At what biaxial strain in the (0001) plane does ZnCdO2 (P3m1) reach a density of 6.45 g/cm³, to within 0.02 g/cm³? To find out, we run PET-OMAD-S calculations in UPET 0.3.1 at several settings. Only the following settings are available for runs: -2.4, -1.2, 0, +1.2 and +2.4 %.

The first run, at +2.4 %, gives 6.14 g/cm³. Running +1.2 % next gives 6.21 g/cm³. This setting was chosen because the value was too low and stretching a crystal usually lowers its density. From the last two runs, a linear estimate lands at about -2.9 %. The closest setting we have is -2.4 %. There the value is 6.45 g/cm³. This meets the target within the tolerance. The search took three runs in total.